I want to find which of the 17 crystals of space group P1 reaches a volume per atom of 31.960 Å³, within 0.400 Å³. To answer this I calculate one candidate at a time with Stillinger-Weber in LAMMPS.

I start from the mean atomic mass, which is available for all candidates:

```
candidate       mean atomic mass (u)
Zn3Cd8HgSe10S2                    90
Zn2CdSe2S                         72
Zn5TeSeS3                         63
Zn2Cd3Hg5Te10                    137
ZnCdHgTe3                        127
Zn2CdHg7Te10                     146
Zn2Cd4Te5S                       104
ZnCd2HgS4                         77
Zn10TeSe3S6                       61
Zn4Cd6TeSe3S6                     75
Hg4TeSeS2                        134
ZnCd3SeS3                         72
CdHg4Te4Se                       150
Cd4TeSeS2                         90
ZnCd2Hg3Te6                      138
Zn12Te10SeS                       90
Cd4TeSe2S                         96
```

For crystals of space group P1, earlier results link a higher mean atomic mass to a larger volume per atom in most cases. That guided which candidate I took.

I began with Cd4TeSeS2. Its volume per atom comes out as 27.642 Å³.

That is too low, so the next candidate should have a higher mean atomic mass. I chose ZnCdHgTe3, whose mean atomic mass is 127 u. It gives 31.916 Å³.

This crystal meets the criterion, so I stopped after two runs.